Target: a Young's modulus of 83 GPa, within 3 GPa. Candidates: 11 crystals that contain aluminium. Each is calculated with LDA in CP2K, one at a time.

For each candidate, the formation energy from earlier calculations is shown in the table.

```
candidate,formation energy (eV/atom)
Al3BAs2P2 (Pmm2),-0.3116
Al4SbAs3 (Cm),-0.4025
YAlN2 (P-6m2),-1.4394
AlP (zinc blende),-0.6386
YAlO3 (cubic perovskite),-3.6082
GaAlAs2 (P-4m2),-0.4124
AlInSbN (R3m),-0.1358
Al3GaBiAs3 (R3m),-0.2804
Al2GaBiAs2 (P3m1),-0.2165
LaAlGa (P-6m2),-0.6356
Al3GaSb4 (P-43m),-0.1832
```

Among crystals that contain aluminium, earlier results link a higher formation energy to a lower Young's modulus in most cases. We use this to choose. The search begins with Al2GaBiAs2. The calculated Young's modulus is 88 GPa. This is too high. A crystal with a higher formation energy is next: Al3GaSb4, with −0.1832 eV/atom. It gives 83 GPa. This is the crystal sought. The search ends after two runs.